To find which of 8 films with (111) faces reached a surface energy of 2.23 J/m², within 0.07 J/m², candidates were calculated singly with MACE-MPA-0 in MACE. For each candidate, the mean nearest-neighbour distance was known from previous calculations. These values are collected in the following table.

| candidate | crystal structure | film | mean nearest-neighbour distance (Å) |
|---|---|---|---|
| PdTe2(111) | Pa-3 | 11.4 Å | 2.70 |
| Ag(111) | fcc | 12.0 Å | 2.94 |
| IrSn2(111) | fluorite | 11.0 Å | 2.76 |
| Fe3Pt(111) | Cu3Au type | 8.6 Å | 2.60 |
| Cu(111) | fcc | 12.6 Å | 2.56 |
| Fe(111) | bcc | 4.9 Å | 2.39 |
| LiAl3(111) | Cu3Au type | 9.3 Å | 2.80 |
| K2S(111) | antifluorite | 12.7 Å | 3.25 |

This rule held for films with (111) faces in earlier results: those with a larger mean nearest-neighbour distance mostly had a lower surface energy. It shaped the order of the search.

First came IrSn2(111), and its surface energy turned out to be 0.72 J/m². The result fell short, so a crystal with a smaller mean nearest-neighbour distance came next. Fe(111), at 2.39 Å, gave 2.68 J/m². The last two points, on a straight line, placed the target at a mean nearest-neighbour distance of about 2.47 Å. Among those left, Cu(111) with 2.56 Å came closest. Its result was 1.23 J/m². Here the trail went cold. The wanted crystal, going by the results and the rule that had shaped the search, needed a mean nearest-neighbour distance between 2.39 Å and 2.56 Å. Every candidate still waiting to be tried fell outside those bounds. Of all the crystals computed, Fe(111)'s value of 2.68 J/m² had been the closest.